Search over thickness of a film with (10-10) faces for a target ionisation energy of AlAs (wurtzite)

It is to be determined at which thickness of a film with (10-10) faces the ionisation energy of AlAs (wurtzite) is 5.58 eV, with a tolerance of 0.01 eV. LDA calculations in the unnamed code are used for this. The runs are limited to 3.5, 6.9, 10.4 and 13.9 Å, and no other settings can be calculated.

A first run was made at 10.4 Å, giving 5.53 eV. As the value is too low and the direction could not yet be judged, a second run was carried out at 6.9 Å. A value of 5.58 eV was obtained. As the target is reached within the tolerance, the search is stopped. Two runs were made in all.